A target ionisation energy among films with (100) faces

Problem: which of 14 films with (100) faces has an ionisation energy of 5.0 eV, within 0.1 eV? The ionisation energy is calculated with HSE06@PBE in GPAW 26.7.0, one candidate at a time. Before these calculations, the structures were relaxed with r2SCAN.

Earlier calculations give the band gap for each candidate, as listed below.

```
candidate,crystal structure,film,band gap (eV)
CsBaI3(100),Pnma,9.1 Å,4.6
AlGa2N3(100),Cmc2_1,9.5 Å,3.5
MgTaNbO6(100),P-42_1m,4.7 Å,5.1
CdHgS2(100),Pca2_1,7.2 Å,2.2
ZnCd2Se2S(100),I-4m2,8.4 Å,2.4
Si3Sn(100),C2/m,"13.2 Å, H-capped",1.4
Cd3TeSeS(100),Imm2,4.4 Å,2.4
BaH2(100),Pnma,9.9 Å,3.8
SiO2(100),I4_1/amd,7.0 Å,6.4
BSbO4(100),I-4,4.8 Å,5.4
Mg2Cd2HgTeSe4(100),C2,4.8 Å,2.1
CsRbO2(100),Imm2,6.3 Å,2.1
Al2GaSb2As(100),Imm2,10.7 Å,1.3
SiGeO4(100),P2_1,13.0 Å,3.4
```

Earlier results for films with (100) faces show that those with a larger band gap mostly have a higher ionisation energy. This guides the choice of the next candidate.

The first candidate is BSbO4(100). Its ionisation energy comes out at 7.5 eV. To lower the result, ZnCd2Se2S(100) is taken next, with a smaller band gap of 2.4 eV. It gives 6.3 eV. Too high, so a smaller band gap is chosen: Si3Sn(100), at 1.4 eV. Result: 5.0 eV. The tolerance is met, and the search ends with this crystal.